Selecting from crystals that contain antimony by minimum direct gap

The search covers 10 crystals that contain antimony. For each candidate, GPAW calculates the minimum direct gap with PBE0@PBE. The target is 3.926 eV, with a tolerance of 0.100 eV. The structures used here come from a prior relaxation with PBE.

For all candidates, the mean atomic mass is known in advance. It is listed in the following table.

| candidate | mean atomic mass (u) |
|---|---|
| NaLiNbSbS6 (R3) | 44 |
| NaSbO3 (R-3) | 39 |
| SiSb2O5 (Cmc2_1) | 44 |
| K2BiSbO6 (R3) | 50 |
| Ba2ZnBiSb (Ima2) | 134 |
| BaMg2Sb2 (P-3m1) | 86 |
| TaSbO5 (Pm) | 55 |
| Al3SbAs2O12 (C2) | 30 |
| CaSb2O6 (P-31m) | 42 |
| Cs3Sb2Cl9 (P321) | 69 |

For crystals that contain antimony, earlier results show a trend. Where the mean atomic mass is higher, the minimum direct gap is mostly smaller. The choice of candidates follows this trend.

The search starts with Ba2ZnBiSb. The result is 1.494 eV. The value is too low. BaMg2Sb2 is calculated next, because its mean atomic mass of 86 u is lower. The result is 2.651 eV. A linear estimate from the last two results points to a mean atomic mass of about 33 u. The closest remaining candidate is Al3SbAs2O12, with 30 u. Its result is 5.832 eV. The linear estimate through the last two points is a mean atomic mass of about 64 u. No remaining candidate matches it exactly. Cs3Sb2Cl9 is nearest, at 69 u, and gives 3.867 eV. Its result matches the target of 3.926 eV within the tolerance. This crystal is the one sought.